The share of Ni replaced by Pt giving ScNi5 (P6/mmm) a volume per atom of 12.872 Å³ (within 0.200 Å³) is sought. Each run uses MACE-MPA-0 in MACE 0.3.16. Runs are available only at 0, 20, 60, 80 and 100 %.

Start at 60 %. Result: 15.847 Å³.

High by more than the tolerance. Second point at 80 %: 16.816 Å³.

Further from the target after the last step. Other side, at 20 %, gives 13.852 Å³.

From a linear fit to the last two runs, target near 0 %. Closest setting 0 % gives 12.932 Å³.

The result is close enough to 12.872 Å³. Search ends.